Task: find the biaxial strain in the (001) plane at which the birefringence of Ba2HfTiO6 (Fm-3m) reaches -0.0101, within 0.0020. Calculations use PBEsol in the unnamed plane-wave code. The run grid is fixed at -3, -2, -1 and 0 %. Points between these settings cannot be run.

Start at 0 %. Result: 0.0000. The first run used a setting at the end of the range. Its result was too high. Only settings on one side remain. The next run uses -2 %. It gives -0.0229. A straight line through the last two runs reaches the target at about -0.9 %. The nearest available setting is -1 %. It gives -0.0110. That meets the target of -0.0101 within the tolerance. No further runs are needed.